## Screening crystals that contain hydrogen for band gap

Among 14 crystals that contain hydrogen, one with a band gap of 1.1 eV within 0.2 eV is sought. Candidates are calculated one after another using mBJ in VASP 6.6.1. The crystal structures were relaxed beforehand with r2SCAN.

The following table gives the known mean atomic mass of every candidate.

| candidate | mean atomic mass (u) |
|---|---|
| KNaH4N2 (Pm) | 11.77 |
| YGe3H3O6 (R3m) | 31.22 |
| La2H2C (I-4m2) | 58.37 |
| MgCdB4H16 (Cmm2) | 8.91 |
| Lu2H2C (I-4m2) | 72.79 |
| CaMgHN (I-4m2) | 19.85 |
| Sc2H2C (I-4m2) | 20.79 |
| CdB2H8 (P4_2nm) | 12.92 |
| Li2PtH6 (Fm-3m) | 23.89 |
| Y2H2C (I-4m2) | 38.37 |
| NaCuH2S2 (Pccm) | 25.45 |
| CaH2 (rutile) | 14.03 |
| LaYH2O4 (P-1) | 36.73 |
| Zn2PHO5 (P-1) | 26.97 |

For crystals that contain hydrogen, previous results show a smaller band gap in most cases where the mean atomic mass is higher. This relation directs the search.

The first candidate is YGe3H3O6, with a band gap of 3.0 eV. This is too high, so a crystal with a higher mean atomic mass is taken next: La2H2C, whose mean atomic mass is 58.37 u. It gives 1.0 eV. The result matches the target of 1.1 eV within the tolerance, so this is the crystal that was looked for.